# Finding a crystal with the required band gap among crystals that contain aluminium

We seek, among 10 crystals that contain aluminium, one with a band gap of 4.99 eV (tolerance 0.10 eV). Candidates are calculated one by one with HSE06 in VASP 6.6.1. The geometries used here come from relaxations with r2SCAN. The mean atomic mass, already known for each candidate, is listed below.

```
candidate,structure,mean atomic mass (u)
AlGaIn2P4,P-4m2,56.28
KAlC2O6,R-3,18.61
Al5GaAs6,P3m1,54.51
Sc6Al3Ga2InN12,P-1,32.21
Al3B3Sb2PN3,P31m,35.82
Al2CO,I-42d,20.49
Mg2AlAgTe4,I-42m,86.73
GaAlP2,Cm,39.66
Al3Ga5C6,Pm,35.83
AlB3N4,P-43m,14.43
```

Earlier results suggest that, for crystals that contain aluminium, a higher mean atomic mass usually comes with a smaller band gap, so we choose accordingly.

Starting with Al3B3Sb2PN3, the calculated band gap is 0.34 eV. The value is too low. Moving to a lower mean atomic mass, AlB3N4 (14.43 u) gives 4.96 eV. We have found the crystal matching 4.99 eV, after two runs.